Task: among 12 crystals that contain niobium, find one with an effective electron mass of 5.111 mₑ, within 0.080 mₑ. The effective electron mass is calculated one candidate at a time with r2SCAN in VASP. All crystals were relaxed with PBE first. Earlier calculations give the band gap of each candidate:

```
candidate   structure  band gap (eV)
Mg4NbAlO8         I-4          4.112
TaNb2VO10          Pm          1.756
Li2TaNbO6         R-3          3.204
CaNbCrPbO6      F-43m          1.566
LuNbO4           P2_1          3.148
NbGaO4           Cmmm          1.978
Nb2MnCoSb2        R3m          0.439
TaNbTl6Se8      P-43m          2.402
CsNbO3            R3m          3.623
NbSb2AsO10       Amm2          1.714
YNbO4            P2_1          3.273
Li2NbAsO6          R3          3.218
```

Among crystals that contain niobium, those with a larger band gap mostly have a larger effective electron mass, according to earlier results. The choice follows that.

The first candidate is TaNb2VO10. Its effective electron mass comes out as 2.388 mₑ.

To bring the value up, the next candidate has a larger band gap: Mg4NbAlO8 (4.112 eV). It returns 5.138 mₑ.

This is the crystal that was looked for.